# Biaxial strain in the (0001) plane and the density of Si4Ge7Sn (P3m1)

GFN1-xTB calculations in tblite locate the biaxial strain in the (0001) plane that gives Si4Ge7Sn (P3m1) a density of 4.066 g/cm³, within 0.009 g/cm³. We can run calculations only at 0, +1, +2 and +3 %.

Starting at +1 %, the result is 4.182 g/cm³. The current result is too high, and stretching a crystal usually lowers its density. The search therefore tries +2 % next and obtains 4.122 g/cm³.

A linear estimate from the last two results points to roughly +2.9 %, so the next run goes to +3 %, the closest available setting, and returns 4.062 g/cm³. The result lies within the tolerance, which ends the search after three runs.